At which strain along [11-20] under uniaxial stress does the Fermi velocity of FeBr2 (CdI2 type) reach 1.555 ×10⁵ m/s, within 0.005 ×10⁵ m/s? We answered this with calculations using r2SCAN+rVV10 in VASP. We took structures that had already been relaxed with rev-vdW-DF2. The available runs are restricted to -2, -1, 0, +1 and +2 %, and intermediate settings were not computed.

The first run, at −2 %, gives 1.603 ×10⁵ m/s. With the first run at an extreme setting giving too high a value, there was only one way to go, and 0 % was run next, giving 1.587 ×10⁵ m/s.

The last step helped but did not go far enough, so +1 %, further along, came next and gave 1.554 ×10⁵ m/s. This lies within the tolerance around the target of 1.555 ×10⁵ m/s, so the search ends after three runs.